# Pressure required for a target density in Hf3Ti3C4 (P3m1)

For Hf3Ti3C4 (P3m1), the pressure that gives a density of 8.885 g/cm³ within 0.040 g/cm³ is determined with r2SCAN, using GPAW 26.7.0. The available settings are limited to 0, 4, 8, 12 and 16 GPa.

A first run is made at 16 GPa and gives 9.500 g/cm³. The value obtained so far is too high. Since pressure raises the density, 8 GPa was run next, and 9.111 g/cm³ was obtained. By linear estimate, the target should be reached at about 3.4 GPa. The next run is therefore made at 4 GPa, which gives 8.899 g/cm³. The tolerance is met, and the search is concluded after three runs.